### Finding the biaxial strain in the (110) plane that gives MgZnTl2H6 (Fm-3m) a target density

The question is which biaxial strain in the (110) plane brings the density of MgZnTl2H6 (Fm-3m) to 6.659 g/cm³ within 0.010 g/cm³. I calculate this with PET-MAD-S 1.6 in UPET. The available settings are 0, +0.8, +1.6 and +2.4 %, and I have no runs between them.

At +0.8 %, the first result is 6.731 g/cm³.

Because stretching a crystal usually lowers its density and the current value is too high, the next setting to try is +2.4 %. It gives 6.581 g/cm³.

Drawing a straight line through the last two results, I expect the target at about +1.57 %. At +1.6 %, the nearest setting, I get 6.655 g/cm³.

With this, the search is done. The result is within the tolerance, and it took three runs.